We ask at which pressure the mean nearest-neighbour distance of SiO2 (P3_121) reaches 1.6149 Å, within 0.0008 Å. We answer this with PBEsol calculations in VASP 6.6.1. Calculations are available only at 0, 2, 4 and 8 GPa.

The first run, at 2 GPa, gives 1.6188 Å. The result to date is too high. The next step follows from the fact that pressure usually brings the atoms closer together. Setting 4 GPa gives 1.6167 Å. The previous step helped but did not reach the target. We extend to 8 GPa, which gives 1.6127 Å. The search ends without a setting inside the tolerance. The target, 1.6149 Å, falls between the results of the neighbours 4 GPa and 8 GPa. Of these, 4 GPa is closer, at 1.6167 Å. A linear estimate places the target at about 5.8 GPa.